**Finding the strain along [010] under uniaxial stress that gives AlCuBr2Cl2 (Cm) the wanted band gap**

To find the strain along [010] under uniaxial stress that brings the band gap of AlCuBr2Cl2 (Cm) to 1.58 eV, within a tolerance of 0.01 eV, a sequence of PBE+D3(BJ) calculations was run with VASP 6.6.1. Only the settings -2, -1, 0, +1 and +2 % are accessible to the calculations, which restricts the comparison to these points.

The first run, at −1 %, gives 1.61 eV. Being too high, the value calls for a second run to find the direction, and at 0 % this yields 1.58 eV. The result is therefore close enough to the target, and the search concluded after two runs.